At what biaxial strain in the (0001) plane does the volume per atom of PdPt4 (R-3m) reach 15.40 Å³, to within 0.02 Å³? In this example we answer that question with PBE calculations in SIESTA. Only the following settings are available for the runs: -0.8, 0, +0.8 and +1.6 %.

A first run at 0 % returns 15.51 Å³. With the value currently too high, we can use the fact that stretching a crystal usually gives it more volume. This points us to -0.8 %, which gives 15.39 Å³. This is within the tolerance, so the search ends here. An interpolation between the runs suggests that exactly 15.40 Å³ lies at about -0.733 %.